## Maximum zone-centre phonon frequency without LO shift of AlN (wurtzite) as a function of biaxial strain in the (0001) plane

The runs below seek the biaxial strain in the (0001) plane at which AlN (wurtzite) has a maximum zone-centre phonon frequency without LO shift of 706 cm⁻¹, within 1 cm⁻¹. All of them were carried out with PBEsol in VASP 6.6.1. Runs can be carried out at -0.75, 0, +0.75 and +1.5 % and at no other settings.

Starting at 0 %, the value obtained is 715 cm⁻¹.

This is too high, and a single run does not show which way to move, so a second run is made at +1.5 %, which gives 704 cm⁻¹.

The results at 0 % and +1.5 % bracket the target. The next calculation is therefore done at +0.75 %, in between, and yields 709 cm⁻¹.

Although the target of 706 cm⁻¹ lies between the results of +0.75 % and +1.5 %, which are neighbours among the available settings, neither result is within the tolerance, so no setting was found. Of the two, +1.5 % is closer, at 704 cm⁻¹, and a straight line through both results reaches the target near +1.20 %.

All of the runs discussed so far are collected in the following table, in the order in which they were made.

| strain (%) | max. phonon at Γ, no LO shift (cm⁻¹) |
|---|---|
| 0 | 715 |
| 1.5 | 704 |
| 0.75 | 709 |